The task is to find, among 14 crystals of space group I-4m2, a crystal with a formation energy of −3.021 eV/atom, within 0.060 eV/atom. Candidates are calculated one at a time with PBEsol in VASP 6.6.1. Values of volume per atom for all candidates are available from previous calculations:

```
candidate   volume per atom (Å³)
HfCoPdSi2                  14.15
Cd5Te3Se2                  31.75
GaIn2Bi2P                  31.35
MnFeB2                      7.92
HfSiO4                     11.22
In2CuAsS2                  23.14
Mg4PNCl2                   16.97
GaIn2As2P                  25.38
Ga3Bi2P                    27.39
GeO2                       17.42
TiMoN                      11.71
Al3Ga2As4P                 22.32
ScGeSe2I                   29.40
BaCoNiAs2                  19.26
```

In earlier results for crystals of space group I-4m2, the formation energy is mostly higher when the volume per atom is larger. This relation is used to select the next candidate. For HfCoPdSi2, the first candidate, the formation energy comes out as −0.746 eV/atom. Since the value exceeds the target, a crystal with a smaller volume per atom is chosen next. This is HfSiO4, at 11.22 Å³, which gives −3.060 eV/atom. This crystal therefore meets the criterion, and the search stops after two runs.